Calculations with HSE06 in the unnamed plane-wave code, made for one candidate at a time, are to find which of 14 crystals of four elements has a minimum direct gap of 5.29 eV, within 0.20 eV. The crystal structures had been relaxed beforehand with r2SCAN.

The mean atomic mass of each candidate is already known and is listed below.

```
candidate,structure,mean atomic mass (u)
ZrHfTi2O8,Cm,41.1
HfGe2SnO8,I-4,47.5
Sc2AlBiO6,P-6m2,42.2
GaCuHg2Se4,I-4,106.3
AlGa2In2P5,I-4m2,55.1
TiCd2SiO6,Fm-3m,39.7
InPSe2S2,C2,61.3
ScPb2SbO6,P4/mmm,67.7
Cd6Te3Se2S,P3m1,103.9
Sc2AlGaO6,P-6m2,28.3
Ba2LaNbO6,C2/m,60.2
Al2GaInP4,P-4m2,45.3
SrCaTi2O6,Amm2,31.9
ZnCu2GeS4,I-4,49.2
```

For crystals of four elements, previous results indicate that the minimum direct gap is mostly smaller where the mean atomic mass is higher. The search uses this to select candidates.

1. The calculation for the first candidate, Sc2AlBiO6, yields 3.22 eV.
2. Since the value is too low, Sc2AlGaO6 is chosen next for its lower mean atomic mass of 28.3 u. It yields 5.16 eV.

With this result the search is complete after two runs, and this crystal is the one sought.